# Ti4Al4NiCu3 (Pm): density against biaxial strain in the (001) plane

The workflow varies the biaxial strain in the (001) plane for Ti4Al4NiCu3 (Pm). It stops when the calculated density is within 0.010 g/cm³ of 5.135 g/cm³. All runs use PBE in VASP 6.6.1. Only the settings -1.5, -0.75, 0, +0.75 and +1.5 % are available for runs.

The search starts at −1.5 %. The result is 5.301 g/cm³. The current value is too high. It is known that stretching a crystal usually lowers its density. The search therefore moves to −0.75 %, which gives 5.246 g/cm³. The linear estimate through the two latest points is +0.76 %. Rounded to an available setting, this is +0.75 %. The calculation there gives 5.139 g/cm³. The target of 5.135 g/cm³ is reached within the tolerance. The search stops after three runs.